Among 11 point defects in crystals that contain nickel, we seek one whose substitution energy is 0.92 eV within 0.10 eV, calculating candidates one by one with LDA in VASP. The table below lists the change in volume per atom of every candidate, taken from earlier calculations.

| candidate | crystal structure | defect | change in volume (%) |
|---|---|---|---|
| Co3Ni2Si10 | C2/m | Cu-doped, cell of 30 atoms | 0.75 |
| FeCoNi2B4 | Pm | Mn-doped, cell of 32 atoms | 0.16 |
| TiNiCu | I4mm | Fe-doped, cell of 27 atoms | 0.00 |
| Co3NiSi8 | Pmmm | Fe-doped, cell of 24 atoms | 0.21 |
| NiPtSi2 | Pmn2_1 | Zn-doped, cell of 32 atoms | 1.58 |
| LaNiBN | P4/nmm | Cu-doped, cell of 32 atoms | 0.49 |
| Al4Ni2AgRu | P4/mmm | Li-doped, cell of 32 atoms | −1.15 |
| Y2Ni2SiTe | R3m | La-doped, cell of 24 atoms | 1.71 |
| NiSnSb2 | R3m | In-doped, cell of 28 atoms | −0.32 |
| CoNiSi4 | R-3m | Sn-doped, cell of 24 atoms | 3.38 |
| CoNi3Si8 | Pmmm | Cu-doped, cell of 24 atoms | 1.71 |

Earlier results for point defects in crystals that contain nickel show that those with a larger change in volume per atom mostly have a higher substitution energy, and this guides the choice of candidates. For Li-doped Al4Ni2AgRu, the first candidate, the result is −0.45 eV. Since the result falls short of the target, the next choice is Cu-doped LaNiBN, whose change in volume per atom of 0.49 % is larger. It yields 0.95 eV. This crystal is the one sought, which ends the search after two runs.